Matching a wanted bulk modulus within a set of crystals of space group Pnma

Here we have 11 crystals of space group Pnma. We want one whose bulk modulus is 42.3 GPa, give or take 8.0 GPa. The runs use PBEsol in VASP, one candidate at a time.

The table shows the mean nearest-neighbour distance for each candidate. These values come from earlier calculations.

| candidate | mean nearest-neighbour distance (Å) |
|---|---|
| NbPtSi | 2.476 |
| Li2S | 2.411 |
| Sr2Sn | 3.346 |
| CuAsS | 2.264 |
| NbPdSi | 2.496 |
| LiMgAs | 2.640 |
| Sr2Ge | 3.177 |
| Sr2Si | 3.167 |
| TaPdSi | 2.484 |
| ZrNiSi | 2.459 |
| Sr2Pb | 3.376 |

Earlier results hold a useful hint for crystals of space group Pnma. Those with a larger mean nearest-neighbour distance tend to have a lower bulk modulus. So the mean nearest-neighbour distance guides the search.

1. Our first choice is NbPtSi. The calculated bulk modulus is 235.7 GPa.
2. The value is above the target. Next comes Sr2Pb, whose mean nearest-neighbour distance is larger at 3.376 Å. The result is 23.4 GPa.
3. A linear estimate through the two most recent results gives a mean nearest-neighbour distance of about 3.296 Å. Of the candidates still available, Sr2Sn lies nearest at 3.346 Å, and its result is 25.4 GPa.
4. The value is below the target. Next comes Sr2Si, whose mean nearest-neighbour distance is smaller at 3.167 Å. The result is 30.8 GPa.
5. This is too low. So we pick a crystal with a smaller mean nearest-neighbour distance: LiMgAs, with 2.640 Å. It gives 46.9 GPa.

This is the crystal we want. It took five runs to find it.